**Volume per atom screening across crystals of two elements**

Which of these 13 crystals of two elements reaches a volume per atom of 11.03 Å³, to within 0.40 Å³? Candidates were calculated one by one, MACE-MPA-0 in MACE 0.3.16. Known beforehand for each candidate is its mean atomic mass:

```
candidate,structure,mean atomic mass (u)
YbH2,Pnma,58.4
TaNb,CsCl type,136.9
LuAu2,I4/mmm,189.6
ZrO2,I4_1/amd,41.1
Co2Ir,I4/mcm,103.4
MnHg,CsCl type,127.8
MnW3,R-3m,151.6
PtRh2,Immm,133.6
CoRh,CsCl type,80.9
Co3Pd,Imm2,70.8
MnCo,WC type,56.9
Al2Ni,C2/c,37.6
Cd3P2,Pn-3m,79.8
```

For crystals of two elements, previous results show a trend: higher mean atomic mass, mostly larger volume per atom. The choice of candidates follows it.

The calculated volume per atom of CoRh, the first candidate, is 12.99 Å³. Too high. Moving to a lower mean atomic mass, I ran YbH2 (mean atomic mass 58.4 u) and got 11.27 Å³. That is close enough to 11.03 Å³ to be within the tolerance, so this crystal is the one sought.